Among 10 films with (110) faces, the task is to identify a crystal whose ionisation energy equals 5.30 eV within 0.07 eV. Each candidate in turn is calculated with LDA in GPAW 26.7.0. The geometries were taken from an earlier relaxation with PBE.

For each candidate, the band gap is already known from earlier calculations. These values are listed below.

```
candidate      crystal structure                     film  band gap (eV)
InP(110)             zinc blende                   10.5 Å          0.956
InAs(110)            zinc blende                    4.4 Å          1.383
YScInN3(110)                   –   10 Å, Y at the surface          0.691
SiGe(110)            zinc blende          9.9 Å, H-capped          1.120
AlAs(110)            zinc blende                   18.2 Å          0.919
ZnS(110)             zinc blende                    3.9 Å          2.675
AlP(110)             zinc blende                   11.7 Å          1.202
SiS2(110)                      –   10 Å, S at the surface          2.379
Pb2SeS(110)                 P4mm                   18.4 Å          0.869
Si5Se2S8(110)                  –  10 Å, Se at the surface          2.032
```

The choice was guided by a trend seen in earlier results for films with (110) faces, namely that a larger band gap mostly comes with a higher ionisation energy.

The search begins with SiS2(110), for which the calculation gives 6.55 eV. Since the result lies above the target, the next candidate should have a smaller band gap. This is InAs(110), with 1.383 eV, and its calculation gives 5.32 eV. This crystal is therefore the one that was sought, found after two runs.